The aim was to identify, among 11 films with (100) faces, a crystal whose surface energy is 1.0 J/m² to within 0.1 J/m², with each candidate calculated in turn by PET-MAD-S 1.6+D3(BJ) in UPET. The mean nearest-neighbour distance of each candidate is known from earlier calculations and is listed in the following table.

| candidate | crystal structure | film | mean nearest-neighbour distance (Å) |
|---|---|---|---|
| BaSrBi(100) | Imm2 | 5.1 Å | 3.42 |
| In3As2P(100) | I-4m2 | 8.5 Å | 2.57 |
| BaAl2Te4(100) | I422 | 4.2 Å | 2.77 |
| Al4GaAs5(100) | I-4 | 13.5 Å | 2.46 |
| YSc2Al2N5(100) | C2/m | 13.8 Å | 2.02 |
| AlBiO3(100) | C2/m | 11.8 Å | 1.94 |
| Al2SeS(100) | Pmn2_1 | 5.6 Å | 2.26 |
| AlIn2BN4(100) | I-4 | 4.6 Å | 1.75 |
| AlGa2Sb2As(100) | Imm2 | 4.3 Å | 2.52 |
| CaLi2SiO4(100) | I-42m | 10.1 Å | 1.78 |
| HfO2(100) | P4_2/nmc | 14.4 Å | 2.03 |

Earlier results for films with (100) faces show that those with a larger mean nearest-neighbour distance mostly have a lower surface energy. This guides the choice among the candidates.

1. We began with AlBiO3(100), whose surface energy comes out as 0.4 J/m².
2. Being too low, this led us to a candidate with a smaller mean nearest-neighbour distance, namely AlIn2BN4(100) (1.75 Å), for which the calculation gives 1.9 J/m².
3. A linear estimate from the last two results places the target near a mean nearest-neighbour distance of 1.86 Å. The closest remaining candidate is CaLi2SiO4(100), with 1.78 Å. It gives 1.4 J/m².

The search therefore concludes without finding a suitable crystal. According to the guiding rule and the values obtained so far, the mean nearest-neighbour distance of the wanted crystal should lie between 1.78 Å and 1.94 Å, but every untried candidate lies outside this window. The nearest value, 1.4 J/m², was found for CaLi2SiO4(100).